Here the question is which of 11 crystals that contain oxygen gives a band gap of 5.39 eV. A deviation of 0.20 eV is allowed. The band gap is calculated candidate by candidate, using PBEsol+D3(BJ) in Quantum ESPRESSO. The structures came from an earlier relaxation. That relaxation used PBE.

The table below shows the known mean atomic mass of each candidate.

\begin{tabular}{lr}
\hline
candidate & mean atomic mass (u) \\
\hline
InGaZnO4 (R3m) & 45 \\
SiO2 (P3\_221) & 20 \\
MgZnO2 (P3m1) & 30 \\
MgZn3Cd2O6 (Cm) & 45 \\
Ba4Cu2Se3O3 (Cm) & 80 \\
ZnO (wurtzite) & 41 \\
SrCu2B2O6 (I4/mcm) & 30 \\
MgO (wurtzite) & 20 \\
AlIn3O6 (R3) & 47 \\
SrCu2P2O6 (I4/mcm) & 34 \\
KSrCO3F (P-6m2) & 29 \\
\hline
\end{tabular}

Earlier results for crystals that contain oxygen show a trend. Those with a higher mean atomic mass mostly have a smaller band gap. This guides the choice. Start with ZnO. The calculation gives 0.65 eV. This lies below the target. A lower mean atomic mass should help. SiO2 is taken next, with a mean atomic mass of 20 u. The result is 5.50 eV. The value lies within the tolerance. The crystal we wanted has been found.